The search covers 12 films that contain tungsten, and ends when a candidate with a density of states near the Fermi level of 0.50 states/eV per atom, within 0.02 states/eV per atom, is found. Each r2SCAN calculation is done in VASP. Previously calculated values of the mean nearest-neighbour distance are as follows for each candidate.

```
candidate,crystal structure,film,mean nearest-neighbour distance (Å)
WSi2(110),I4/mmm,11.3 Å,2.53
VWSi4(110),C2/m,11.7 Å,2.52
W6C5(110),C2/m,13.1 Å,2.07
NbW(010),Cmme,4.5 Å,2.67
W2B(101),I4/mcm,7.2 Å,2.28
WMo2(010),Fmmm,4.4 Å,2.57
NbAl6W(010),C2/m,7.7 Å,2.64
W3Mo2(001),C2/m,5.0 Å,2.60
WMo(001),Imma,8.9 Å,2.67
WMo2C3(010),Cm,4.3 Å,2.07
Ti2NbWO8(001),Immm,3.4 Å,1.92
ReW2(001),Fmmm,19.9 Å,2.68
```

Candidates are picked using a trend seen in earlier results for films that contain tungsten, where a larger mean nearest-neighbour distance mostly goes with a higher density of states near the Fermi level. The search starts with WMo2C3(010), which gives 0.63 states/eV per atom. Since this lies above the target, the next candidate is Ti2NbWO8(001), with a smaller mean nearest-neighbour distance of 1.92 Å. It gives 0.51 states/eV per atom. With this result the crystal sought has been found, and the search ends.